For NbB2 (P6/mmm), we look for the pressure that gives a lattice parameter c of 3.3545 Å within 0.0020 Å. The lattice parameter c is calculated with LAK, using VASP 6.6.1. For this question, the set of allowed settings is fixed: 0, 2, 4, 6 and 8 GPa.

We start at 0 GPa. The result is 3.3634 Å. The next run uses 4 GPa and gives 3.3449 Å. This choice follows from two facts: the value so far is too high, and pressure usually shortens the lattice parameters. A straight line through the last two runs reaches the target at about 1.9 GPa. The nearest available setting is 2 GPa, and it gives 3.3539 Å. This is within the tolerance, so the search ends.

The following table summarizes every run above, listed in the sequence in which it was done.

```json
[
  {"pressure (GPa)": 0, "c (Å)": 3.3634},
  {"pressure (GPa)": 4, "c (Å)": 3.3449},
  {"pressure (GPa)": 2, "c (Å)": 3.3539}
]
```